# Searching crystals that contain nickel for a target volume per atom

The aim is to identify one of 8 crystals that contain nickel with a volume per atom of 20.69 Å³, accurate to 0.30 Å³, and PBE calculations in VASP are carried out candidate by candidate.

For all candidates the mean atomic mass is available in advance, as the following table shows.

| candidate | mean atomic mass (u) |
|---|---|
| CoNiSi2 (P4/mmm) | 43.4 |
| Zr2Hf3NiSn3 (P6_3/mcm) | 125.9 |
| Mn4Fe3Co4Ni4Cu (I4mm) | 57.6 |
| Ni6Sn4C (P6_3/mmc) | 76.3 |
| ZrNiSn (P-62m) | 89.5 |
| Ni3Cu (Cmmm) | 59.9 |
| ZnNi2Cu (Heusler) | 61.6 |
| CaNiAs (I4_1md) | 57.9 |

Since earlier results for crystals that contain nickel show that those with a higher mean atomic mass mostly have a larger volume per atom, the mean atomic mass of each candidate offered a guide to where its volume per atom would lie.

The first candidate is Ni6Sn4C, whose volume per atom comes out as 14.93 Å³. The value lies below the target, which points to a candidate whose mean atomic mass is higher. For Zr2Hf3NiSn3, with 125.9 u, the result is 20.79 Å³. The crystal thus satisfies the requirement, and the search concluded after two runs.